Which of 10 crystals of space group R32 has an effective electron mass of 0.283 mₑ, within 0.020 mₑ? The effective electron mass is calculated with LDA in SIESTA 5.4.2 for one candidate at a time. The table below lists the minimum direct gap of every candidate, taken from earlier calculations.

```
candidate  minimum direct gap (eV)
YTlO3                         1.34
YInO3                         2.79
AlGaS3                        1.57
YAlO3                         4.23
SrSc2B2O7                     4.56
BaSc2B2O7                     4.22
ZnSnO3                        1.27
AlInS3                        1.66
ScInO3                        3.10
AlInO3                        2.84
```

Earlier results for crystals of space group R32 show that those with a larger minimum direct gap mostly have a larger effective electron mass. This guides the choice of candidates.

1. Starting with YTlO3, the effective electron mass is found to be 0.252 mₑ.
2. To raise the value, the next candidate is AlInS3, with a larger minimum direct gap of 1.66 eV. Its result is 0.128 mₑ.
3. With AlInS3, the result moved away from the target. The minimum direct gap is therefore not all that counts, and further candidates are needed. To raise the value, the next candidate is AlInO3, with a larger minimum direct gap of 2.84 eV. Its result is 0.269 mₑ.

This crystal fulfils the condition, which concludes the search.